Matching a wanted maximum zone-centre phonon frequency without LO shift with one of the crystals of three elements

Suppose we need a maximum zone-centre phonon frequency without LO shift of 212 cm⁻¹, within 20 cm⁻¹, and have 11 crystals of three elements to choose from. Using SevenNet-l3i5+D3(BJ) in SevenNet, we calculate the maximum zone-centre phonon frequency without LO shift of one candidate after another.

Earlier calculations give the mean nearest-neighbour distance of each candidate:

| candidate | structure | mean nearest-neighbour distance (Å) |
|---|---|---|
| In6Se5S | Cm | 2.6597 |
| Mg2GeO4 | P-3m1 | 1.8592 |
| ScPdSb | half-Heusler | 2.7249 |
| GdScF6 | P-3m1 | 2.1831 |
| AlInP2 | R3m | 2.3981 |
| Si4SnC5 | R3m | 1.9037 |
| Zr2SeS3 | P3m1 | 2.5853 |
| Zr3HfO8 | I-42m | 2.0761 |
| Sn3SeS5 | P3m1 | 2.5999 |
| Cd3Br4F2 | I4/mmm | 2.4362 |
| ScInN2 | P4/mmm | 2.2844 |

In earlier results for crystals of three elements, the maximum zone-centre phonon frequency without LO shift mostly falls as the mean nearest-neighbour distance rises, so a larger mean nearest-neighbour distance points to a lower maximum zone-centre phonon frequency without LO shift. This guides our choice.

We start with ScInN2. Its maximum zone-centre phonon frequency without LO shift comes out as 488 cm⁻¹. That is too high, so the next crystal should have a larger mean nearest-neighbour distance: In6Se5S, with 2.6597 Å. It gives 263 cm⁻¹. Too high. We pick a crystal with a larger mean nearest-neighbour distance, ScPdSb (2.7249 Å), and get 220 cm⁻¹. That is close enough to the target of 212 cm⁻¹, so this crystal is the answer.